Task: search 11 crystals of space group P-4m2 for an effective electron mass of 0.219 mₑ within 0.009 mₑ, running PBE in CP2K for one candidate at a time. Structures: relaxed with PBEsol before the calculations reported here.

Start from minimum direct gap, known for each candidate from earlier calculations.

```
candidate,minimum direct gap (eV)
GaBP2,0.7
Zr2HfSnO8,2.5
Zr2GeSnO8,1.0
ZrHf2SnO8,2.6
Ga3InB2P6,0.4
Y2TaNbO8,2.5
CsLiSnN2,0.9
Ga3InTl2P6,0.4
HfGeO4,1.2
Zr2SiGeO8,1.5
B2PN,0.5
```

Use the trend found earlier for crystals of space group P-4m2: a larger minimum direct gap mostly means a larger effective electron mass. The search begins with Zr2SiGeO8, giving 0.307 mₑ. Too high, so the next pick has a smaller minimum direct gap: CsLiSnN2, 0.9 eV, giving 0.215 mₑ. Its value matches 0.219 mₑ within the tolerance, so this is the crystal looked for.